We seek the biaxial strain in the (001) plane for which the calculated mean nearest-neighbour distance of MnCoAs (P4/nmm) equals 2.375 Å within 0.001 Å. All runs use PBEsol in Quantum ESPRESSO 7.5. Only the settings -1, 0, +1 and +2 % can be computed.

A first calculation at +1 % gives 2.370 Å. Result so far: too low. Physical basis for the next step: stretching a crystal usually moves its atoms apart. Next setting: +2 %, giving 2.375 Å. The result lies within the tolerance of the target value, and the search stops after two runs.